Among 11 point defects in crystals that contain scandium, one is wanted with a substitution energy of 7.49 eV, give or take 0.30 eV. The substitution energy comes from PBEsol calculations in VASP 6.6.1, run for one candidate at a time. Here are the candidates together with their change in volume per atom, as found in earlier calculations.

| candidate | crystal structure | defect | change in volume (%) |
|---|---|---|---|
| Sc6FeSb2 | P-62m | Ge-doped, cell of 27 atoms | -1.35 |
| ScAuO2 | R-3m | Pb-doped, cell of 28 atoms | 4.30 |
| Sc3GaInN5 | Cm | Mg-doped, cell of 30 atoms | -0.49 |
| ScCo2Si2 | I4/mmm | Ni-doped, cell of 25 atoms | 0.11 |
| YSc7N8 | P2/m | O-doped, cell of 32 atoms | -0.30 |
| Sc3InN4 | Pmmm | O-doped, cell of 32 atoms | -0.19 |
| YScGaAu | P-43m | La-doped, cell of 32 atoms | 1.11 |
| Sc2Ga3InN6 | Pm | Sn-doped, cell of 24 atoms | 3.43 |
| ScGaN2 | P3m1 | Sn-doped, cell of 36 atoms | 2.17 |
| ScGa2InO6 | R3 | Cd-doped, cell of 40 atoms | 2.24 |
| YSc5N6 | P2/m | In-doped, cell of 24 atoms | 1.15 |

Earlier results for point defects in crystals that contain scandium show that those with a larger change in volume per atom mostly have a higher substitution energy, which helps guide the choice.

The first candidate is O-doped YSc7N8, and its substitution energy comes out as -3.20 eV.

Too low. Moving to a larger change in volume per atom, the next choice is Pb-doped ScAuO2 (4.30 %), which yields 7.46 eV.

So this is the crystal in question, and the search stops after two runs.